The share of Mg replaced by Zn at which the density of MgO (rock salt) reaches 3.7 g/cm³ within 0.2 g/cm³ is sought. It is determined by LDA calculations with GPAW. Calculations can be carried out only at 0, 25, 50, 75 and 100 %.

A first run is made at 75 %, giving 6.4 g/cm³.

Too high. A second run at 100 % is needed to establish the direction and gives 7.3 g/cm³.

Since the result moved away from the target, 25 % on the other side is taken next, with the result 4.6 g/cm³.

A straight line through the last two runs reaches the target at about 0 %. The nearest available setting is 0 %, which gives 3.7 g/cm³.

This is within the tolerance, and the search ends.